I was looking for one among 8 crystals of space group I-4m2 that contain arsenic with a maximum zone-centre phonon frequency without LO shift of 234.86 cm⁻¹, to within 5.00 cm⁻¹. Each candidate was calculated in turn in the unnamed code using PBE.

Here is the mean atomic mass for each candidate, which was known beforehand.

```
candidate	mean atomic mass (u)
RbCd2AsSe	92.84
Ga3As2P	65.00
RbZn2AsSe	74.02
GaIn4Sb3As2	104.41
RbHg2AsSe	128.11
GaIn4As5	90.36
GaIn4As2P3	77.18
In3As2P	87.55
```

Earlier results for crystals of space group I-4m2 that contain arsenic showed that those with a higher mean atomic mass mostly had a lower maximum zone-centre phonon frequency without LO shift, so I used that to guide the choice. The search began with In3As2P, for which I got 286.00 cm⁻¹. Since the value was too high, I went for GaIn4Sb3As2, with a higher mean atomic mass of 104.41 u. It came out at 211.89 cm⁻¹. A linear estimate from the previous two results put the target at a mean atomic mass near 99.18 u. Next was RbCd2AsSe, whose mean atomic mass of 92.84 u was the closest left, and it came out at 183.50 cm⁻¹. The step to RbCd2AsSe led away from the target, against expectation, so the mean atomic mass did not tell the whole story. The search continued. Since the value was too low, I went for GaIn4As5, with a lower mean atomic mass of 90.36 u. It came out at 232.71 cm⁻¹. With this crystal inside the tolerance, the search was complete after four runs.